### A search among crystals that contain scandium for a crystal with a given minimum direct gap

This search looks among 12 crystals that contain scandium for one whose minimum direct gap is 3.8 eV within 0.1 eV, calculating candidates one by one with PBE in CP2K 2026.2.

Earlier calculations provide the formation energy for every candidate, as summarised below.

```json
[
  {"candidate": "Sc2ZrSiO7 (Cm)", "formation energy (eV/atom)": -3.240},
  {"candidate": "BaSc2HfO6 (R32)", "formation energy (eV/atom)": -3.208},
  {"candidate": "KScHf2O6 (Amm2)", "formation energy (eV/atom)": -3.170},
  {"candidate": "ScTi2TlS6 (Pmm2)", "formation energy (eV/atom)": -1.229},
  {"candidate": "Sc5Ga2N7 (R-3m)", "formation energy (eV/atom)": -1.416},
  {"candidate": "RbMgScN2 (P-4m2)", "formation energy (eV/atom)": -0.770},
  {"candidate": "YScTa2O8 (C2)", "formation energy (eV/atom)": -3.243},
  {"candidate": "ScNbN2O (Cmmm)", "formation energy (eV/atom)": -1.865},
  {"candidate": "YScAl2Ga4N8 (I-4m2)", "formation energy (eV/atom)": -0.891},
  {"candidate": "Lu2ScAlO6 (P-6m2)", "formation energy (eV/atom)": -3.363},
  {"candidate": "LaLuSc2O6 (R32)", "formation energy (eV/atom)": -3.425},
  {"candidate": "Sc2AlInN4 (R-3m)", "formation energy (eV/atom)": -1.140}
]
```

For crystals that contain scandium, earlier results indicate that the minimum direct gap is mostly smaller where the formation energy is higher, and the search made use of this.

For the first candidate, YScAl2Ga4N8, the calculation gives 2.2 eV. To raise the result, we choose a crystal with a lower formation energy, ScNbN2O at -1.865 eV/atom, which gives 1.5 eV. Against the rule of thumb, the step to ScNbN2O moved the result away from the target. The formation energy is therefore not all that matters, and we carry on. With the result too low, the search moves to LaLuSc2O6, whose formation energy of -3.425 eV/atom is lower, and obtains 3.8 eV. The search thus ends with this crystal as the one that was sought.